At which biaxial strain in the (0001) plane does the strain normal to the plane of BaAlSiH (P3m1) reach -0.7 %, within 0.1 %? revPBE calculations in GPAW answer this. The answer is limited to the computed settings, which are -1, -0.5, +0.5 and +1 %.

The first run, at -1 %, gives 0.7 %. The current result is too high, and a crystal that is stretched in a plane usually gets thinner across it. The search therefore moves to -0.5 %. This gives 0.3 %. Right direction, not far enough: the next run is at +0.5 %, giving -0.3 %. Drawing a straight line through the last two runs puts the target near +1.17 %. The closest available setting is +1 %, which gives -0.7 %. The run at +1 % gives -0.7 %, which meets the target of -0.7 %.